The aim is to find, among 10 crystals that contain arsenic, one with an effective electron mass of 0.17 mₑ within 0.02 mₑ. Candidates are calculated one at a time with PBEsol in Quantum ESPRESSO 7.5.

Values of band gap from prior calculations are available for all candidates:

| candidate | structure | band gap (eV) |
|---|---|---|
| NaAsSe2 | Cm | 0.67 |
| AlInAs2 | Pmn2_1 | 0.56 |
| LiScAs2O7 | C2 | 3.69 |
| AlGa3InAs5 | Imm2 | 0.36 |
| Ga4As3P | Cm | 0.70 |
| AlIn4SbAs2P2 | C2 | 0.33 |
| Al4Sb3As | I-42m | 0.99 |
| Ag6AsPS8 | Pm | 0.52 |
| MnAsPO6 | P312 | 1.16 |
| Al3BiAs2 | Imm2 | 0.53 |

Earlier results for crystals that contain arsenic show that those with a larger band gap mostly have a larger effective electron mass. This guides the choice of candidates.

First, Ga4As3P is calculated, giving 0.07 mₑ. The value lies below the target. The next candidate has a larger band gap: MnAsPO6, at 1.16 eV, which gives 0.41 mₑ. By a linear estimate from the last two results, the target corresponds to a band gap of about 0.84 eV. The nearest remaining candidate is Al4Sb3As, at 0.99 eV. It gives 0.18 mₑ. This crystal is the one sought, and the search ends here.